To identify which of 13 crystals with the fluorite structure reaches a mean nearest-neighbour distance of 2.350 Å within 0.020 Å, the mean nearest-neighbour distance is calculated candidate by candidate with PW91 as implemented in GPAW. Known values of the mean atomic mass for the candidates are collected in the following table.

```
candidate  mean atomic mass (u)
TiO2                       26.6
PbF2                       81.7
HgF2                       79.5
LaH2                       47.0
NiSi2                      38.3
ZrO2                       41.1
HfO2                       70.2
RuSi2                      52.4
CoSi2                      38.4
CaF2                       26.0
BaF2                       58.4
MgF2                       20.8
SnO2                       50.2
```

For crystals with the fluorite structure, it is known from earlier results that the mean nearest-neighbour distance is mostly larger where the mean atomic mass is higher. This relation served as a guide in the search.

The search is begun with BaF2, giving 2.708 Å.

The result lies above the target. Accordingly, MgF2, whose mean atomic mass of 20.8 u is lower, is calculated next and gives 2.159 Å.

A straight line through the last two results places the target at a mean atomic mass of about 33.9 u. Of the remaining candidates, NiSi2 comes nearest (38.3 u) and gives 2.362 Å.

This crystal is therefore the one that was sought, and the search was concluded after three runs.